## The biaxial strain in the (001) plane needed for a given density of W2TeO9 (P4/mmm)

At which biaxial strain in the (001) plane does the density of W2TeO9 (P4/mmm) reach 6.52 g/cm³, within 0.03 g/cm³? Calculations with PET-OMAD-S in UPET 0.3.1 answer the question. Calculations are available only at -2, -1, 0, +1 and +2 %.

The first run, at 0 %, gives 6.25 g/cm³. The value found up to this point is too low. Stretching a crystal usually lowers its density, so the search moves to -2 %, where the result is 6.50 g/cm³. This meets the target of 6.52 g/cm³ within the tolerance, which ends the search.